Looking for a target effective hole mass among crystals of space group Amm2

So we have 10 crystals of space group Amm2 to pick from. Target effective hole mass: 0.607 mₑ, tolerance 0.040 mₑ. Calculations are PBE in VASP, one crystal at a time.

First, the band gap of each candidate. These come from earlier calculations.

```
candidate     band gap (eV)
Ga4Au4TeSe6S          0.624
NaLaZr2O6             3.468
Mg4TeS3               1.610
RbLaZr2O6             3.195
KLaTi2O6              2.096
AlGaIn6Se8            0.506
RbLaZrHfO6            3.216
KLaZr2O6              3.268
CaTi2PbSeO5           1.154
CsLaZr2O6             3.104
```

Earlier results on crystals of space group Amm2 tell us something. Band gaps and effective hole masses mostly rise together there. A larger band gap points to a larger effective hole mass. That guides the search.

1. First candidate: CsLaZr2O6. Result: 1.443 mₑ.
2. Too high. So next we want a smaller band gap. That's CaTi2PbSeO5, at 1.154 eV. It gives 0.581 mₑ.

That is within the tolerance of the target. So we have found it, after two runs.